Aim: find the pressure at which Nb (bcc) has a lattice parameter a of 3.195 Å, within 0.004 Å. Calculations with PBEsol in GPAW. Available settings for the runs: 0, 5, 10 and 15 GPa. No other values can be run.

Run 1, at 5 GPa, gives 3.242 Å. With the value too high, 15 GPa is taken next, since pressure usually shortens the lattice parameters. Obtained: 3.192 Å. That meets the target 3.195 Å within tolerance. Search stopped after two runs.